## A screen of crystals of space group Pm-3m for a target density

The question here is which of 10 crystals of space group Pm-3m has a density of 17.31 g/cm³ to within 0.30 g/cm³. We calculate the density candidate by candidate with PBEsol+D3(BJ), using VASP 6.6.1.

The table below gives the mean atomic mass of each candidate, which is known beforehand.

| candidate | mean atomic mass (u) |
|---|---|
| Sb | 121.8 |
| Sr3SnO | 79.5 |
| B | 10.8 |
| Se | 79.0 |
| Mn3SnN | 59.5 |
| LaRh3C | 91.9 |
| As | 74.9 |
| Au | 197.0 |
| Ga | 69.7 |
| P | 31.0 |

In earlier results for crystals of space group Pm-3m, candidates with a higher mean atomic mass mostly also had a higher density, so we let the mean atomic mass steer the search.

Calculating Mn3SnN first, we find a density of 9.06 g/cm³.

This is too low, so we turn to a crystal with a higher mean atomic mass: Au, whose mean atomic mass is 197.0 u. It gives 17.34 g/cm³.

This is close enough to 17.31 g/cm³ to satisfy the tolerance, and we take this crystal as the result.